# Screening crystals of space group P-6m2 for a target formation energy

Our task is to find, among 13 crystals of space group P-6m2, a crystal whose formation energy is -1.401 eV/atom, within 0.100 eV/atom. Each candidate is calculated in turn with MACE-MPA-0+D3(BJ), using MACE.

The mean nearest-neighbour distance of each candidate is known from earlier calculations and is listed below.

```
candidate  mean nearest-neighbour distance (Å)
GaInTe2                                  2.686
AlGaAg2O4                                2.007
Na3AgC2O6                                1.692
GaInS2                                   2.440
LuSc2AlO6                                2.008
Lu2ScGaO6                                2.035
YSc2AlO6                                 2.022
In2SeS                                   2.597
Lu2GaInO6                                2.057
Y4As2S3                                  2.733
GaInTeSe                                 2.646
Y5GaN6                                   2.250
GaInSe2                                  2.555
```

Among crystals of space group P-6m2, a larger mean nearest-neighbour distance has mostly gone together with a higher formation energy in earlier results, and this guides our choice.

The search opens with LuSc2AlO6. Its formation energy is -3.513 eV/atom. The result is below the target. We therefore try In2SeS, with a larger mean nearest-neighbour distance of 2.597 Å, and obtain -0.553 eV/atom. The last two results, joined by a straight line, reach the target at a mean nearest-neighbour distance of roughly 2.428 Å. GaInS2, with 2.440 Å, is the nearest candidate left, and its result is -0.656 eV/atom. The result is above the target. We therefore try Y5GaN6, with a smaller mean nearest-neighbour distance of 2.250 Å, and obtain -1.459 eV/atom. This crystal meets the requirement, which completes the search.